Question: at which share of Ni replaced by Pt does the lattice parameter c of Ni2Cu3 (R-3m) reach 31.0696 Å, within 0.0050 Å? Calculations with EAM in LAMMPS answer it. Runs are possible only at the following settings: 0, 7.14, 12.5 and 25 %.

At 12.5 % the first run gives 31.1049 Å.

The result exceeds the target. A second run, at 7.14 %, shows the direction and gives 31.0849 Å.

The last two runs give a linear estimate of about 3.0 %. At 0 %, the nearest available setting, the result is 31.0716 Å.

That is within the tolerance. The search stops here, after three runs.